# Adjusting biaxial strain in the (100) plane to reach a chosen band gap in ZnAlInTe2S2 (C2)

The band gap of ZnAlInTe2S2 (C2) should come to 1.889 eV (tolerance 0.005 eV). The biaxial strain in the (100) plane is varied, and each setting is calculated with GLLB-SC in GPAW. All calculations start from structures relaxed with r2SCAN. Calculations are limited to -1.6, -0.8, 0, +0.8 and +1.6 %.

Starting at 0 %, the calculation gives 1.844 eV.
Since the value is too low and the trend is unknown, a test run follows at +0.8 %: 1.815 eV.
A straight line through the last two runs reaches the target at about -1.24 %. The nearest available setting is -1.6 %, which gives 1.892 eV.
Target reached, and the search ends after three runs.